## Tuning the maximum zone-centre phonon frequency without LO shift of NaLiO (P4/nmm) by biaxial strain in the (001) plane

I wanted to find the biaxial strain in the (001) plane at which NaLiO (P4/nmm) had a maximum zone-centre phonon frequency without LO shift of 606 cm⁻¹, to within 1 cm⁻¹, and ran PBEsol calculations in VASP to find it. I was limited to runs at -2.4, -1.6, -0.8 and 0 %, so no intermediate settings were tried.

At 0 %, the first result was 589 cm⁻¹. The result from the first run, made at an end setting, was too low. Because no setting existed past that end, the search could only continue in one direction, and -0.8 % gave 594 cm⁻¹.

A linear estimate from the previous two points gave about -2.72 %. I ran the nearest available setting, -2.4 %, which gave 606 cm⁻¹. That matched the target of 606 cm⁻¹ within the tolerance, so I stopped.